We search 13 crystals of two elements for one with a minimum direct gap of 1.4 eV. A deviation of up to 0.2 eV is accepted. Each candidate is calculated in turn with LDA in ABINIT. The crystal structures had been relaxed beforehand with a different method, r2SCAN.

The table below lists the mean atomic mass of each candidate. These values are already known.

```
candidate          mean atomic mass (u)
Al2O3 (Cmcm)                       20.4
BaO2 (I4/mmm)                      56.4
Si3As4 (P-43m)                     54.8
SnC (zinc blende)                  65.4
SiO2 (P6_222)                      20.0
NaS (P-62m)                        27.5
InP (zinc blende)                  72.9
SiC (P3m1)                         20.0
HgF2 (fluorite)                    79.5
SiGe (wurtzite)                    50.4
SiC (zinc blende)                  20.0
CuCl (wurtzite)                    49.5
BaO (P6_3/mmc)                     76.7
```

We use a rule from earlier results for crystals of two elements. In these crystals, the minimum direct gap mostly falls as the mean atomic mass rises. So a higher mean atomic mass points to a smaller minimum direct gap. We start with Si3As4. The calculation gives 0.5 eV. This result is too low. A crystal with a lower mean atomic mass is tried next. That is CuCl, with a mean atomic mass of 49.5 u. It gives 0.5 eV. The value lies below the target. So the next candidate should have a lower mean atomic mass. We take NaS, whose mean atomic mass is 27.5 u. The result is 1.5 eV. The result lies within the tolerance. So this is the crystal sought.